The question here is at which pressure the change in volume per atom of Ir (hcp) reaches -1.323 %, within 0.200 %. We answer it with PBEsol calculations in ABINIT. The available settings for this search are 5, 10, 15 and 20 GPa, so the answer has to be taken from these alone.

The initial setting is 15 GPa, and it gives -3.509 %. The value is below the target. Since one run alone does not indicate the direction, we try 10 GPa, which gives -2.435 %. Based on a linear estimate through the last two runs, the target should lie at about 4.8 GPa. At 5 GPa, the nearest available setting, the result is -1.243 %. This is within the tolerance, and the search ends with three runs in total.